Target: a bulk modulus of 34.7 GPa, within 5.0 GPa, among 10 crystals of space group Fm-3m that contain lead. Each candidate is calculated in turn with PET-OMat-S in UPET.

Known values of the volume per atom, from earlier calculations, are as follows.

```
candidate   volume per atom (Å³)
Cs2CuPbBr6                 34.74
TaRuPb2O6                  13.10
GaPb3                      29.56
Rb2CuPbBr6                 33.97
NiMoPb2O6                  12.82
LaNi2PbS6                  18.98
Al2SnPbO6                  10.86
ZnWPb2O6                   13.35
CoWPb2O6                   13.21
Ca6PbBiN2                  23.84
```

Guided by earlier results for crystals of space group Fm-3m that contain lead, where a larger volume per atom mostly came with a lower bulk modulus, the search picks candidates accordingly. TaRuPb2O6 was calculated first and gives 177.0 GPa. Too high. Moving to a larger volume per atom, the next candidate is Cs2CuPbBr6 (34.74 Å³), which gives 23.9 GPa. A straight line through the last two results puts the target at a volume per atom of about 33.21 Å³. Of the remaining candidates, Rb2CuPbBr6 comes nearest (33.97 Å³), and it gives 24.7 GPa. Next, Ca6PbBiN2, picked for its smaller volume per atom of 23.84 Å³ because the last value was too low. It returns 52.6 GPa. The next choice follows a straight line through the last two results, which reaches the target at a volume per atom near 30.34 Å³. Nearest remaining is GaPb3 (29.56 Å³), with 37.4 GPa. This is the crystal the search was looking for, so it ends here.